At which share of Cu replaced by Au does the lattice parameter b of Cu5AgSn2 (Amm2) come to 5.8628 Å? We accept results within 0.0040 Å. The calculations use PET-OMat-S in UPET 0.3.1. The runs are limited to 0, 5, 10 and 20 %.

The first run is at 10 %. It gives 5.8543 Å.

That is too low. To find out which way to go, we make a second run at 5 %. The result is 5.8110 Å.

The last step went the wrong way. So the next run is at 20 %, on the other side. It gives 5.8648 Å.

This is within the tolerance of the target, so the search ends.

Between the runs, interpolation gives about 18.10 % for exactly 5.8628 Å.

Table of all runs, in the order they were carried out:

<table>
<tr><th>share replaced (%)</th><th>b (Å)</th></tr>
<tr><td>10</td><td>5.8543</td></tr>
<tr><td>5</td><td>5.8110</td></tr>
<tr><td>20</td><td>5.8648</td></tr>
</table>